Calculations with r2SCAN in VASP 6.6.1 are used to identify the biaxial strain in its plane that brings the film height of GeSb2Te4 (single layer) to 10.931 Å, within 0.010 Å. Only the settings 0, +1, +2 and +3 % are accessible to calculation.

The first run, at 0 %, gives 11.121 Å.

Because the initial run employed an extreme setting and its result exceeded the target, the search can continue in one direction only. The setting +2 % is taken next and yields 10.933 Å.

The target is thereby reached within the tolerance, and the search closes after two runs.